This search goes through 9 crystals that contain copper to find one with a maximum zone-centre phonon frequency without LO shift of 210 cm⁻¹ within 20 cm⁻¹. Candidates are calculated one by one using MACE-MPA-0+D3(BJ) in MACE.

Earlier calculations give the bulk modulus for each of the candidates, as listed below.

| candidate | structure | bulk modulus (GPa) |
|---|---|---|
| Cu2Bi2SeSO2 | P4mm | 91.9 |
| GaIn3Cu4O8 | C2/m | 123.8 |
| InCuI2Br2 | P2/m | 17.1 |
| CuSiBiS | R3m | 64.2 |
| CuSbPBr | P3m1 | 49.0 |
| Cu2HgSiSe4 | I-4 | 64.9 |
| CuSiSbS | R3m | 62.9 |
| CdCu2GeTe4 | I-4 | 48.0 |
| LiCu7O4 | P2/m | 116.4 |

Among crystals that contain copper, a higher bulk modulus mostly goes with a higher maximum zone-centre phonon frequency without LO shift, according to earlier results. That helps us decide which candidate to try. Our first candidate, CuSiSbS, gives a maximum zone-centre phonon frequency without LO shift of 448 cm⁻¹. Too high. We pick CdCu2GeTe4, whose bulk modulus is lower at 48.0 GPa, and obtain 193 cm⁻¹. With this result, the crystal we were after has been found.